Finding the thickness of a film with (100) faces at which SrAlGaSe4 (P4/nbm) reaches a target band gap

In this protocol the thickness of a film with (100) faces is varied until the band gap of SrAlGaSe4 (P4/nbm), calculated with TASK in VASP, matches 3.66 eV within 0.03 eV. As a preliminary step, the crystal structures had been relaxed with HSE06, and these structures were then used unchanged. Runs are available at 3.8, 7.7, 11.5 and 15.3 Å and at no other setting.

We begin at 15.3 Å, where the calculation yields 3.09 eV.

With the first run placed at the outermost setting and its result below the target, every remaining candidate lies on one side. The next step is 11.5 Å, and it gives 3.16 eV.

The last step went in the right direction but not far enough, so we continue further to 3.8 Å, which gives 3.67 eV.

Since this falls inside the tolerance, the search ends, after three runs in total.